For W2SeO9 (P4/mmm), the task is to find the pressure at which the density comes to 6.01 g/cm³, give or take 0.01 g/cm³. The runs were done with PBE in VASP. Since the calculations can only be done at 0, 1.5, 3 and 4.5 GPa, the question really comes down to which of these settings gets closest.

A first run at 0 GPa gives 5.96 g/cm³.

The current result is too low, and pressure raises the density. Putting those two together, the next setting to try was 1.5 GPa. It gave 6.01 g/cm³.

That is within the tolerance, so the search stops here.